**Screening of crystals of space group P4/nmm for a target minimum optical phonon frequency**

A minimum optical phonon frequency of 58.40 cm⁻¹, within 3.00 cm⁻¹, is the target for a search among 10 crystals of space group P4/nmm. Each candidate is calculated in turn with LDA in GPAW. Values of bulk modulus from earlier calculations are available for all candidates. They are given below.

| candidate | bulk modulus (GPa) |
|---|---|
| CsLiSe | 25.2 |
| LiZrSiP | 113.3 |
| TiSiSe | 134.7 |
| NaAgSe | 47.1 |
| NaCuS | 62.2 |
| CaZnSbF | 62.5 |
| NaLiSe | 35.5 |
| NaCuSe | 52.0 |
| ZrSiS | 149.1 |
| CaAgTeF | 68.4 |

Earlier results for crystals of space group P4/nmm show that those with a higher bulk modulus mostly have a higher minimum optical phonon frequency. For crystals of space group P4/nmm, this is used to guide the choice.

The minimum optical phonon frequency of NaCuS, taken first, comes out as 95.87 cm⁻¹. As the last value lies above the target, CsLiSe, with a lower bulk modulus of 25.2 GPa, follows. It yields 58.25 cm⁻¹. This result is close enough to 58.40 cm⁻¹, and the crystal is taken as the one sought. In total, two runs were made.